At which pressure does Si5Ge3 (Cm) have a band gap of 0.93 eV, to within 0.01 eV? Calculations with mBJ in VASP are used to answer this. Before these calculations, all structures were relaxed with r2SCAN. The available settings are 0, 2, 4, 6 and 8 GPa, and runs at settings in between are not possible.

The search begins at 0 GPa, which gives 1.00 eV. Starting from an end setting gave a result that is too high. The search therefore proceeds in the one direction left open, to 2 GPa, where the result is 0.96 eV. Using a straight line through the two latest results gives about 3.5 GPa, and the run at 4 GPa, the nearest setting, gives 0.92 eV. The search is complete after three runs, since the value meets the tolerance.